## Which of the crystals of space group R3 has the wanted density

Among 11 crystals of space group R3, we look for one with a density within 0.200 g/cm³ of 7.965 g/cm³. Calculations with PBEsol in VASP are run for one candidate at a time.

The following table gives the known mean atomic mass for each candidate.

<table>
<tr><th>candidate</th><th>mean atomic mass (u)</th></tr>
<tr><td>TiNi8Si6Ge</td><td>47.4</td></tr>
<tr><td>NbMn2NiO6</td><td>35.7</td></tr>
<tr><td>Si2SnPbS6</td><td>57.4</td></tr>
<tr><td>LuGaIn2O6</td><td>57.0</td></tr>
<tr><td>Mn2BiSbO6</td><td>53.7</td></tr>
<tr><td>LiNb2AgO6</td><td>39.7</td></tr>
<tr><td>MnGa3Co3Pb</td><td>81.0</td></tr>
<tr><td>ScTiBi2O6</td><td>60.7</td></tr>
<tr><td>Mg2HfTiO6</td><td>37.1</td></tr>
<tr><td>LiHfTiBiO6</td><td>53.8</td></tr>
<tr><td>LiTa2AuO6</td><td>66.2</td></tr>
</table>

For crystals of space group R3, earlier results show that mean atomic mass and density mostly rise together: a higher mean atomic mass usually means a higher density. The choice follows from this. The search starts with TiNi8Si6Ge, which gives 6.771 g/cm³. This is too low, so the next candidate should have a higher mean atomic mass: LuGaIn2O6, with 57.0 u. It gives 7.856 g/cm³. Its value matches the target of 7.965 g/cm³ within the tolerance, and the search stops after two runs.